### A crystal with the wanted minimum direct gap among sheets that contain oxygen

I looked for a minimum direct gap of 4.0 eV, within 0.1 eV, among 11 sheets that contain oxygen. Each candidate was calculated in turn, using vdW-DF-C09 in SIESTA 5.4.2.

Earlier calculations give the mean nearest-neighbour distance for each candidate:

```
candidate	form	mean nearest-neighbour distance (Å)
ZnMoO4	2 layers	1.847
YIO	single layer	2.603
MgPb3O4	single layer	2.140
PtO2	turned 180°, O over O	2.039
MoSnO5	single layer	1.884
MoO3	single layer	1.778
MgSn3O4	single layer	2.098
BrO3	single layer	1.750
PbO	4 layers	2.353
SnO	single layer	2.260
IO3	single layer	1.934
```

I chose by mean nearest-neighbour distance. In earlier results for sheets that contain oxygen, crystals with a larger mean nearest-neighbour distance mostly have a larger minimum direct gap. MgSn3O4 came first, with a result of 2.8 eV. The result was below the target. So I went to a larger mean nearest-neighbour distance and chose PbO (2.353 Å). That gave 1.9 eV. The result for PbO moved away from the target, against the rule of thumb. So mean nearest-neighbour distance isn't all that counts. I carried on with the search. As the value is too low, I went on to YIO, whose mean nearest-neighbour distance of 2.603 Å is larger. The calculation gives 4.0 eV. That matches 4.0 eV within the tolerance. This is the one. It took three runs.